We look for a shear modulus of 194.4 GPa, within 7.0 GPa, among 8 crystals of space group P-6m2. The shear modulus is calculated with PET-OMAD-S in UPET 0.3.1, one candidate at a time. From earlier calculations, each candidate has a known mean nearest-neighbour distance. The table collects them.

<table>
<tr><th>candidate</th><th>mean nearest-neighbour distance (Å)</th></tr>
<tr><td>Zr4AlCdC2</td><td>2.4801</td></tr>
<tr><td>Cd3Pb3B2C2</td><td>2.3827</td></tr>
<tr><td>MgBe7</td><td>2.2735</td></tr>
<tr><td>NbW2CN2</td><td>2.1845</td></tr>
<tr><td>NbVN2</td><td>2.1123</td></tr>
<tr><td>Li2AgAuSn2</td><td>2.7974</td></tr>
<tr><td>Hf2NbMoN4</td><td>2.1930</td></tr>
<tr><td>Zr4AlCd</td><td>2.8403</td></tr>
</table>

Among crystals of space group P-6m2, a larger mean nearest-neighbour distance mostly goes with a lower shear modulus, according to earlier results. That helps us pick the next candidate.

First up is NbVN2, with a shear modulus of 210.2 GPa. We are above the target. So we look for a larger mean nearest-neighbour distance. Hf2NbMoN4, at 2.1930 Å, gives 131.2 GPa. From the last two results, a straight line points to a mean nearest-neighbour distance of roughly 2.1284 Å. We take NbW2CN2, with 2.1845 Å, as the closest. It gives 203.7 GPa. So far the results point to a window. The wanted crystal should have its mean nearest-neighbour distance between 2.1845 Å and 2.1930 Å. That follows from the data and from the rule we searched by. But no untried candidate sits in that window, so the search closes empty. Closest so far: NbW2CN2, with 203.7 GPa.